## Which biaxial strain in the (110) plane gives the wanted band gap for AlAs (zinc blende)

The band gap of AlAs (zinc blende) should come to 1.350 eV, within 0.020 eV. I search over the biaxial strain in the (110) plane, with PBEsol in FLEUR. The available settings are -2.4, -1.6, -0.8 and 0 %, and nothing in between.

First run, at -0.8 %: 1.244 eV. Too low, direction unknown. I try -1.6 % and get 1.120 eV. Drawing a straight line through the last two results, I expect the target at about -0.12 %. At 0 %, the nearest setting, the result is 1.341 eV. That is within the tolerance, so I stop here.